Looking for the right lattice parameter a among crystals of the ReO3 type

Here we search for a lattice parameter a of 3.746 Å, within 0.040 Å, among 8 crystals of the ReO3 type. Candidates are calculated one at a time with PBEsol in Quantum ESPRESSO 7.5. The following table gives the known mean atomic mass for each candidate.

| candidate | mean atomic mass (u) |
|---|---|
| BiCl3 | 79 |
| WSe3 | 105 |
| CoCl3 | 41 |
| ReO3 | 59 |
| CoF3 | 29 |
| BiH3 | 53 |
| TlH3 | 52 |
| CoBr3 | 75 |

Among crystals of the ReO3 type, earlier results show the lattice parameter a mostly rising with the mean atomic mass: a higher mean atomic mass usually means a larger lattice parameter a. This guides the search.

The first candidate is BiH3, and its lattice parameter a comes out as 4.158 Å. The result is above the target. We therefore pick a crystal with a lower mean atomic mass, CoCl3 (41 u), and get 4.556 Å. Unexpectedly, CoCl3 lands further from the target than before. The mean atomic mass alone does not decide the result. We keep searching. Since we are above the target, we move to a lower mean atomic mass and try CoF3, with a mean atomic mass of 29 u. This gives 3.763 Å. The result is within the tolerance, and this crystal is the one the search was after.